The task is to identify, from 11 crystals that contain carbon, a crystal whose formation energy equals 0.40 eV/atom within 0.07 eV/atom. I proceed candidate by candidate, calculating the formation energy with PET-OMAD-S in UPET. For each candidate I already have the volume per atom from previous calculations, which the following table lists.

```
candidate,structure,volume per atom (Å³)
Si3Ge2C,P3m1,17.177
NbGaC2,P3m1,13.359
Hf2TiC2N,P-3m1,11.239
MgZrOs2C4,P4mm,11.890
TiTaSiC,R3m,13.208
Ti3Ge2SnC2,P3m1,17.071
Hf3Si5C8,P-4,12.229
ZrHf2CN2,P3m1,11.828
Li4AlGa3C4,P-43m,9.973
Ti2VC3,I4/mmm,9.487
Ta3Nb3CN5,Cm,10.502
```

My choice is guided by earlier results for crystals that contain carbon, in which those with a larger volume per atom mostly also show a higher formation energy.

A first calculation, for Ti2VC3, gives -0.81 eV/atom. Too low. The next choice is therefore NbGaC2, with a larger volume per atom of 13.359 Å³. Its result is 0.41 eV/atom. The search is over: this is the crystal that meets the target of 0.40 eV/atom.